# Finding the biaxial strain in the (001) plane that gives Sr2CaRuO6 (I4/m) the wanted volume per atom

At which biaxial strain in the (001) plane does the volume per atom of Sr2CaRuO6 (I4/m) reach 13.318 Å³, within 0.020 Å³? We answer this with calculations using HSE06 in the unnamed plane-wave code. Only the settings -2.4, -1.6, -0.8 and 0 % can be used for the runs, so we have to pick from this list.

We start at −2.4 % and get 13.042 Å³. The current result is too low. We can use what we know, namely that stretching a crystal usually gives it more volume, to pick −1.6 % as the next setting. It gives 13.184 Å³. The linear estimate from the last two runs is about −0.85 %. The closest setting we can use is −0.8 %, which gives 13.329 Å³. Good, that lies within the tolerance of the target value. The search ends here.

For an overview, the following table collects all the runs in the order they were carried out.

```json
[
  {"strain (%)": -2.4, "volume per atom (Å³)": 13.042},
  {"strain (%)": -1.6, "volume per atom (Å³)": 13.184},
  {"strain (%)": -0.8, "volume per atom (Å³)": 13.329}
]
```